At which biaxial strain in the (001) plane does the Fermi velocity of TiRu2W (P4/mmm) come to 4.7 ×10⁵ m/s, within 0.1 ×10⁵ m/s? Calculations with PBEsol in GPAW 26.7.0 answer this. Before these calculations, the structures had been relaxed with another method, r2SCAN. The settings that can be run are -4.5, -3, -1.5 and 0 %, and nothing in between.

We start at 0 % and obtain 4.4 ×10⁵ m/s. Since the starting setting was an extreme one and its result came out too low, the search can only move in one direction. Trying −1.5 % gives 4.7 ×10⁵ m/s. This result lies within the tolerance, and the search ends here.